The question is which of 16 crystals that contain ruthenium has a density of states near the Fermi level of 1.023 states/eV per atom, within 0.030 states/eV per atom. The density of states near the Fermi level was calculated for one candidate at a time, with r2SCAN in VASP 6.6.1.

The mean atomic mass of each candidate is already known and is listed below.

| candidate | mean atomic mass (u) |
|---|---|
| HgRuP2 (R3m) | 90.90 |
| TaRu2Sn (Heusler) | 125.45 |
| MnRu (Imma) | 78.00 |
| Al5Ni2PtRu2 (P4/mmm) | 64.95 |
| Ni3RuSi2Ge2 (Pm) | 59.82 |
| ZrRuN2 (P-6m2) | 55.08 |
| ZrRuP (P-62m) | 74.42 |
| RuWN (P4/nmm) | 99.64 |
| Pd2Ru3Si3Ge2 (Cmmm) | 74.56 |
| TaNbCo5Ru (Pmm2) | 83.70 |
| TaRu2 (cubic Laves) | 127.70 |
| Al5CoRu4 (P4/mmm) | 59.81 |
| PdRu (CsCl type) | 103.75 |
| Fe7Ru (P-6m2) | 61.50 |
| Co3Ni3Ru (R3m) | 64.85 |
| RuWGe2 (Heusler) | 107.54 |

For crystals that contain ruthenium, previous results indicate that the mean atomic mass and the density of states near the Fermi level tend to rise together: where the mean atomic mass is higher, the density of states near the Fermi level is mostly higher as well. This informs the order of candidates.

Starting with TaRu2, the result is 1.154 states/eV per atom. The value is too high. Moving to a lower mean atomic mass, the next candidate was TaRu2Sn, with 125.45 u, and it gave 1.159 states/eV per atom. This result for TaRu2Sn runs against the expected trend, so the mean atomic mass cannot be relied on entirely. Since the result is above the target, I chose a crystal with a lower mean atomic mass, namely RuWGe2 (107.54 u), which gave 1.092 states/eV per atom. A linear estimate from the last two results points to a mean atomic mass near 89.10 u. The closest remaining candidate is HgRuP2, at 90.90 u, which gives 0.741 states/eV per atom. Draw a straight line through the last two points. It reaches the target at a mean atomic mass of roughly 104.27 u. PdRu, at 103.75 u, is the closest match left. It gives 1.024 states/eV per atom. This crystal is accordingly the one that was being looked for, and no further candidates need to be examined.